# Finding the strain along [010] under uniaxial stress at which BN (Fmm2) reaches a given band gap

At what strain along [010] under uniaxial stress does the band gap of BN (Fmm2) reach 3.081 eV, to within 0.010 eV? We answer this with calculations using LDA in VASP 6.6.1. In this exercise the calculations can be carried out only at the settings -3, -2, -1 and 0 %, so the answer must be chosen from among these values.

At -3 %, the starting point, the result is 3.016 eV. With the first setting taken from one end of the range, the value it gives is too low, and so the search can only continue in one direction. Moving on to -2 %, we obtain 3.083 eV. Since this is close enough to the target of 3.081 eV, no further runs are needed. By interpolation between the runs, the exact target of 3.081 eV corresponds to about -2.03 %.